This page records a search among 10 crystals of four elements for an effective electron mass of 0.468 mₑ, with a tolerance of 0.030 mₑ. Each candidate is calculated in turn with PBEsol in VASP 6.6.1. Earlier calculations give the following band gaps for the candidates.

```
candidate     structure  band gap (eV)
Ca3Ti2SnO9       P4/mmm           1.76
TaNb2BiO10          P-4           0.52
Al2TlAgF8        I4/mmm           2.95
Cs3LuBr3Cl3         R3m           4.35
K2Li2TeS           Imma           2.60
MgZnHF3            Cmcm           4.84
Cs4GePb3Br12      Im-3m           1.15
MgCd2HgTe4           Cm           0.64
YAl2Ga3N6         P-4m2           1.66
ScPbSe2I          I-4m2           0.88
```

Among crystals of four elements, a larger band gap has mostly gone with a larger effective electron mass in earlier results. We use this to choose the next candidate. The first candidate is Cs4GePb3Br12, and its effective electron mass comes out as 0.175 mₑ. The result is too low. Choosing a larger band gap, we take Ca3Ti2SnO9, whose band gap is 1.76 eV, and get 0.595 mₑ. The linear estimate from the last two results is a band gap of about 1.58 eV. The closest remaining candidate is YAl2Ga3N6, at 1.66 eV, which gives 0.258 mₑ. Outcome: no match. The band gap being sought should lie between 1.66 eV and 1.76 eV, judging by the results and the rule behind the search, yet no untried candidate has a band gap in that interval. The best we managed was 0.595 mₑ, for Ca3Ti2SnO9.